We ask at which biaxial strain in its plane the maximum zone-centre phonon frequency without LO shift of BiSbTe2Se (single layer) reaches 168.7 cm⁻¹, within 0.8 cm⁻¹, and answer this with PBE calculations in GPAW 26.7.0. It should be kept in mind that the calculations were restricted to 0, +1, +2 and +4 %.

The first run, at +4 %, gives 156.3 cm⁻¹. With the extreme setting already giving too low a value, the search can only proceed in one direction. The next run therefore uses +1 %, and the value it gives is 168.9 cm⁻¹. With the result now inside the tolerance, the search ends. It required two runs in all. Between the calculated points, exactly 168.7 cm⁻¹ corresponds to roughly +1.05 %.